# Finding the share of S replaced by Se that gives MgS (rock salt) a chosen maximum zone-centre vibration frequency

Our goal: tune the share of S replaced by Se until the maximum zone-centre vibration frequency of MgS (rock salt) comes to 257.21 cm⁻¹, to within 4.00 cm⁻¹. Each run is an r2SCAN+D3(BJ)-ATM calculation done in the unnamed code. Keep in mind that runs are possible only at 0, 50, 75 and 100 %, and at no other setting.

At 0 %, our first calculation comes out at 316.44 cm⁻¹. Starting at the edge of the available settings gave a value above what we want. Nothing lies past that edge, so the search can only continue inward, with 75 %. That run gives 246.98 cm⁻¹. The runs at 0 % and 75 % bracket the target. At 50 %, between them, we get 268.86 cm⁻¹. The settings 50 % and 75 % are next to each other, and the target of 257.21 cm⁻¹ falls between their results. Neither is close enough. The better of the two is 75 %, giving 246.98 cm⁻¹. If we join the two results with a straight line, it reaches the target at about 63 %.